Calculations with PBEsol in VASP 6.6.1 are performed on one candidate at a time to find which of 14 crystals that contain mercury has a maximum zone-centre phonon frequency without LO shift of 294 cm⁻¹, within 20 cm⁻¹.

As a starting point, the mean nearest-neighbour distance of each candidate, as determined in earlier calculations, is shown below.

```
candidate          structure  mean nearest-neighbour distance (Å)
Zn2HgSe3                Imm2                               2.4747
LaHg               CsCl type                               3.3272
MgZn2Hg              Heusler                               2.8351
HgPb3Te3Se              Amm2                               2.9000
NiHg               CsCl type                               2.6831
Hg4Te3Se               P-4m2                               2.7695
BeHgS2                  P3m1                               2.1943
MgHg2Te2S               P3m1                               2.6399
Rb4HgP2                 R-3m                               2.9738
KHgCl3      cubic perovskite                               2.8339
MnNi2Hg              Heusler                               2.5865
HgPbTeSe                P3m1                               2.8103
ZnHg2Se3               I-4m2                               2.5592
HgSiCS                  P3m1                               2.0700
```

Earlier results for crystals that contain mercury show that those with a larger mean nearest-neighbour distance mostly have a lower maximum zone-centre phonon frequency without LO shift. This trend was used to guide the choice of candidates. The first crystal examined is Hg4Te3Se, and its maximum zone-centre phonon frequency without LO shift is 148 cm⁻¹. The value is too low, and Zn2HgSe3, having a smaller mean nearest-neighbour distance of 2.4747 Å, is therefore examined. It gives 223 cm⁻¹. From a straight line through the last two points, the target is expected near a mean nearest-neighbour distance of 2.1956 Å. Among those remaining, BeHgS2 (2.1943 Å) is nearest, and its calculation gives 582 cm⁻¹. No further crystal was identified. From the results obtained so far and the rule used to guide the search, the desired crystal is expected to have a mean nearest-neighbour distance between 2.1943 Å and 2.4747 Å, yet none of the remaining candidates falls in this interval. The closest value was found for Zn2HgSe3, at 223 cm⁻¹.